## Finding the strain along [100] under uniaxial stress that gives Si2GeN4 (Imma) a chosen band gap

Our goal: tune the strain along [100] under uniaxial stress until the band gap of Si2GeN4 (Imma) comes to 1.863 eV, to within 0.010 eV. Each run is a PBEsol calculation done in VASP. The settings we can run are -1.2, 0, +1.2 and +2.4 %, and those are the only ones available to us.

First we try 0 %. The result is 1.836 eV.

That is too low, and from one run we can't tell which way to go. So we try -1.2 % as well, which gives 1.905 eV.

There is no setting left to try. Between -1.2 % and 0 %, which are neighbours, the result passes 1.863 eV, but both runs fall outside the tolerance. We report 0 % as the closest, with 1.836 eV, and note that a straight line between the two results gives about -0.5 %.